The band gap of GaS (R-3m) should come to 1.791 eV, within 0.030 eV. The question is which pressure achieves this, and rSCAN calculations in GPAW settle it. The atomic positions and cells come from an earlier relaxation with HSE06+D3. The calculations could be run only at 0, 1, 2 and 4 GPa.

A first run at 4 GPa returns 1.583 eV. The first run sat at one end of the range of settings, and its result came out too low. That leaves settings on one side only. The next run, at 1 GPa, gives 1.909 eV. By a linear estimate, the target lies near 2.1 GPa. The next run uses the closest setting, 2 GPa. It returns 1.776 eV. This meets the target closely enough, and the search ends.